# Finding a match in volume per atom among crystals of space group R-3

Here's a search through 8 crystals of space group R-3 for a volume per atom of 36.78 Å³ (tolerance 1.00 Å³). Each volume per atom is a PBE+D3(BJ) calculation in Quantum ESPRESSO 7.5, done one candidate at a time. Here are the candidates with their known mean atomic mass:

```
candidate  mean atomic mass (u)
AsI3                      113.9
SbCl3                      57.0
SbI3                      125.6
SbBr3                      90.4
Na2SnH6O6                  17.8
BiI3                      147.4
LaI3                      129.9
Al2O3                      20.4
```

The earlier results for crystals of space group R-3 point to a trend: a higher mean atomic mass mostly goes along with a larger volume per atom. That's what guides the choice here.

SbCl3 comes first, at 31.94 Å³. Since the result is below the target, I picked a crystal with a higher mean atomic mass, SbBr3 with 90.4 u, and got 33.74 Å³. The linear estimate from the last two results is a mean atomic mass of about 146.8 u. BiI3 comes closest among those left, with 147.4 u, and gives 42.15 Å³. Drawing a straight line through the previous two points, the target should be near a mean atomic mass of 111.0 u. The nearest remaining candidate is AsI3, at 113.9 u, which gives 36.18 Å³. This one meets the target of 36.78 Å³, so the search ends here after four runs.